Setting the biaxial strain in the (111) plane to obtain a given mean nearest-neighbour distance for AsTe (rock salt)

To find where the mean nearest-neighbour distance of AsTe (rock salt) equals 2.969 Å within 0.001 Å, we vary the biaxial strain in the (111) plane and calculate each setting with PET-OMat-S in UPET 0.3.1. We compute this quantity only at -1, -0.5, 0, +0.5 and +1 %.

The first run, at 0 %, gives 2.963 Å.

So far the value is too low. The known trend that stretching a crystal usually moves its atoms apart points toward +1 %, and the run there produces 2.969 Å. This run satisfies the tolerance and completes the search.